The goal is the biaxial strain in the (110) plane that brings the density of RuSi (P2_13) to 8.081 g/cm³, with a tolerance of 0.010 g/cm³. The runs use PBE in Quantum ESPRESSO. We can run calculations only at -0.75, 0, +0.75 and +1.5 %.

The first run, at -0.75 %, gives 8.162 g/cm³.

Because stretching a crystal usually lowers its density, a result that is too high points to 0 % as the next setting. That run gives 8.085 g/cm³. This value falls within the tolerance, and the search concludes.